Search across crystals that contain rubidium for a given Debye temperature

The aim is to find, among 12 crystals that contain rubidium, one with a Debye temperature of 224 K within 6 K. Candidates are calculated one by one using PBEsol in VASP. For reference, the table below lists the mean nearest-neighbour distance of every candidate, taken from earlier calculations.

| candidate | structure | mean nearest-neighbour distance (Å) |
|---|---|---|
| Cs3RbBr4 | Pm-3m | 3.5638 |
| Cs2Rb2Br2O | I4/mmm | 2.9335 |
| CsRb3I2Br2 | I4mm | 3.6493 |
| Rb3Sb | P6_3/mmc | 3.6627 |
| RbTlO2 | R-3m | 2.4562 |
| Rb2NaRhF6 | Fm-3m | 2.2116 |
| RbAg3Br4 | Pm-3m | 2.9828 |
| CsRbGe2I6 | Pm | 2.9639 |
| Rb2Se | antifluorite | 3.4449 |
| RbKAlAgF6 | F-43m | 2.1108 |
| RbZn4As3 | P4/mmm | 2.6440 |
| CsRbPtI6 | F-43m | 2.9607 |

Earlier results for crystals that contain rubidium show that those with a larger mean nearest-neighbour distance mostly have a lower Debye temperature, and this guides the choice of the next candidate. The calculation for CsRbGe2I6, the first candidate, yields a Debye temperature of 83 K. The result lies below the target. We therefore move to a smaller mean nearest-neighbour distance and try RbKAlAgF6 (2.1108 Å), which gives 263 K. Drawing a straight line through the two most recent results points to a mean nearest-neighbour distance near 2.2956 Å. We therefore try Rb2NaRhF6 (2.2116 Å) and obtain 315 K. The result for Rb2NaRhF6 moved away from the target, contrary to the rule of thumb, so the mean nearest-neighbour distance does not determine the outcome on its own. The search continues. Since the value is too high, Cs2Rb2Br2O is tried next because of its larger mean nearest-neighbour distance of 2.9335 Å. Its result is 123 K. A straight line through the last two results puts the target at a mean nearest-neighbour distance of about 2.5538 Å. Of the remaining candidates, RbZn4As3 comes closest (2.6440 Å), and it gives 226 K. With this result inside the tolerance, the crystal sought has been found.